**Screening crystals that contain lead for a chosen band gap**

Calculations with WC in GPAW were run on 13 crystals that contain lead, one at a time, to find one whose band gap reached 3.112 eV within 0.100 eV. Structures used here came from an earlier relaxation with PBEsol. Known beforehand, the mean atomic mass of each candidate is listed below.

```json
[
  {"candidate": "Si2Ge5Sn2Pb (C2)", "mean atomic mass (u)": 86},
  {"candidate": "BaZr2PbO6 (P4/mmm)", "mean atomic mass (u)": 62},
  {"candidate": "Ba2HfPbO6 (Fm-3m)", "mean atomic mass (u)": 76},
  {"candidate": "RuSnPb2O6 (C2/m)", "mean atomic mass (u)": 73},
  {"candidate": "WPbO5 (I4mm)", "mean atomic mass (u)": 67},
  {"candidate": "ZnHgPbS3 (P3m1)", "mean atomic mass (u)": 95},
  {"candidate": "SrFePbBiO6 (F-43m)", "mean atomic mass (u)": 66},
  {"candidate": "BaSrHfPbO6 (F-43m)", "mean atomic mass (u)": 71},
  {"candidate": "HgOs4Pb (P-6m2)", "mean atomic mass (u)": 195},
  {"candidate": "CaZr2PbO6 (P4/mmm)", "mean atomic mass (u)": 53},
  {"candidate": "LiInPb2O6 (Pmm2)", "mean atomic mass (u)": 63},
  {"candidate": "MoPbO4 (I4_1/a)", "mean atomic mass (u)": 61},
  {"candidate": "Ca3Pb (Cu3Au type)", "mean atomic mass (u)": 82}
]
```

The next candidate was chosen using earlier results for crystals that contain lead, in which a higher mean atomic mass mostly came with a smaller band gap. The search began with LiInPb2O6. Result: 0.000 eV. To bring the value up toward the target, a lower mean atomic mass was tried: CaZr2PbO6, at 53 u, which gave 3.099 eV. Its result lay within the tolerance, so this was the crystal looked for. The search ended after two runs.